## Which of the crystals that contain phosphorus has the wanted minimum direct gap

This search runs through 13 crystals that contain phosphorus, one calculation at a time, until one has a minimum direct gap of 2.12 eV, within 0.20 eV. All calculations use PBE+D3(BJ) in CP2K. The atomic positions and cell shapes come from an earlier relaxation with PBEsol, a different method from the one used for the values themselves. The following table shows the mean atomic mass of each candidate, a property available before the search begins.

```
candidate	mean atomic mass (u)
Al2AsP (Cm)	39.96
GaIn3P4 (P3m1)	67.26
Al2B2PN3 (Pm)	18.57
Al4AsP3 (P-43m)	34.47
Al2SbP (P3m1)	51.67
Al3AsP2 (Imm2)	36.30
Li3P (P6_3/mmc)	12.95
Ga3InP4 (P3m1)	55.99
LuPO4 (P2_1/c)	44.99
GaIn3AsP3 (Pmm2)	72.75
In6AsP5 (C222)	76.56
AlGaAsP (Pmc2_1)	50.65
LuPO4 (P6_222)	44.99
```

In earlier results for crystals that contain phosphorus, the mean atomic mass and the minimum direct gap have mostly moved in opposite directions, so that a higher mean atomic mass meant a smaller minimum direct gap. The search follows this trend. We start with GaIn3P4. Its minimum direct gap is 0.51 eV. The result is below the target. Turning to a crystal with a lower mean atomic mass, we pick Al2SbP (51.67 u) and get 0.49 eV. Contrary to what the mean atomic mass suggested, Al2SbP takes the result further from the target. The rule of thumb has its limits, and we carry on. To bring the value up toward the target, we take Al4AsP3, with a lower mean atomic mass of 34.47 u. Its result is 1.29 eV. Following a straight line through the latest pair of results gives a mean atomic mass of about 16.62 u. At 18.57 u, Al2B2PN3 is the closest candidate left, and it gives 1.64 eV. The last result lies below the target, which calls for a lower mean atomic mass. The candidate Li3P, at 12.95 u, yields 2.18 eV. That result lies within the tolerance, which makes this crystal the one being sought. The search ends after five runs.